### Adjusting the biaxial strain in the (0001) plane to set the volume per atom of Cr2PdRuP4 (P-3m1)

At which biaxial strain in the (0001) plane does the volume per atom of Cr2PdRuP4 (P-3m1) reach 13.63 Å³, within 0.02 Å³? Calculations with PBE in VASP answer this. We are restricted to the settings -2.4, -1.2, 0, +1.2 and +2.4 %, since these are the only ones for which calculations can be run.

We begin at 0 % and obtain 13.72 Å³. It helps here to recall that stretching a crystal usually gives it more volume. The value obtained so far is too high, so the next run uses -2.4 %, on the side this indicates, and yields 13.57 Å³. A straight line through the last two points meets the target at about -1.4 %. The nearest available setting, -1.2 %, yields 13.62 Å³. This is close enough to the target, and no further run is needed.

All runs discussed so far are collected in the following table, in the order in which they were carried out.

```
strain (%)	volume per atom (Å³)
0	13.72
-2.4	13.57
-1.2	13.62
```